Finding the biaxial strain in the (0001) plane that gives GaCuO2 (R-3m) a wanted density

At which biaxial strain in the (0001) plane does the density of GaCuO2 (R-3m) reach 6.13 g/cm³, within 0.02 g/cm³? We answer this with PET-OMat-S calculations in UPET. The choice is limited to -1.2, 0, +1.2 and +2.4 %, the only settings at which runs can be made.

We start at +2.4 % and get 5.81 g/cm³. So far the result is too low. We know that stretching a crystal usually lowers its density, so we move to 0 % and get 6.03 g/cm³.

Draw a straight line through the last two results: it hits the target near -1.1 %. The nearest setting we can use is -1.2 %, and it gives 6.14 g/cm³. The result is within the tolerance, so no more runs are needed. The search took three runs.